# Search of crystals of space group C2 for a target transverse speed of sound

Candidates: 13 crystals of space group C2. The transverse speed of sound of each is calculated in turn with PET-OMat-S in UPET 0.3.1 until one reaches 3.9 km/s within 0.2 km/s. For each candidate, volume per atom is already available from earlier calculations:

| candidate | volume per atom (Å³) |
|---|---|
| In2Cu2Se3S | 24.39 |
| Al2Ga2P3Cl3 | 20.76 |
| Ta3Si5Ge | 14.99 |
| Sc3Al2InN6 | 10.78 |
| LiAg3Pt2H4 | 11.75 |
| CsRbLa2Si8 | 24.31 |
| HfTiSi2Ge2 | 16.19 |
| Ta3Nb3C2N4 | 11.85 |
| Fe5Ni3 | 11.36 |
| Ti4Al3Si4Ge | 15.23 |
| In4CuAuSn4 | 25.08 |
| Si3Ge3N8 | 10.67 |
| Cs3RbGa4S8 | 32.48 |

The choice of candidate follows a trend seen in earlier results for crystals of space group C2. There, a larger volume per atom mostly comes with a lower transverse speed of sound.

The first candidate is Al2Ga2P3Cl3, with a transverse speed of sound of 2.9 km/s. The result is below the target, so the next candidate has a smaller volume per atom: Ti4Al3Si4Ge, at 15.23 Å³. It gives 3.9 km/s. This crystal satisfies the requirement, so no further candidates are checked. Total: two runs.